A search over crystals of space group R3m for a set band gap

We have 8 crystals of space group R3m. We look for one with a band gap of 3.292 eV, within 0.040 eV. Each candidate is calculated separately with PW91, using Quantum ESPRESSO. The structures used here come from an earlier relaxation with PBEsol. We start from the mean atomic mass, which is known for all candidates:

| candidate | mean atomic mass (u) |
|---|---|
| ScZnAlO4 | 28.8 |
| MgCdSeS | 61.9 |
| In7Sb4P3 | 98.8 |
| MgPbSeS | 85.6 |
| MgGeAsP | 50.7 |
| Ga4InSb3P2 | 82.1 |
| InBN2 | 38.4 |
| HfNbCN | 74.4 |

Among crystals of space group R3m, a higher mean atomic mass mostly goes with a smaller band gap. This is known from earlier results, and it guides our choice.

1. The first candidate is MgCdSeS. Its band gap comes out as 0.778 eV.
2. This is too low. So we pick a crystal with a lower mean atomic mass: ScZnAlO4, with 28.8 u. It gives 3.317 eV.

This crystal meets the target of 3.292 eV. We stop after two runs.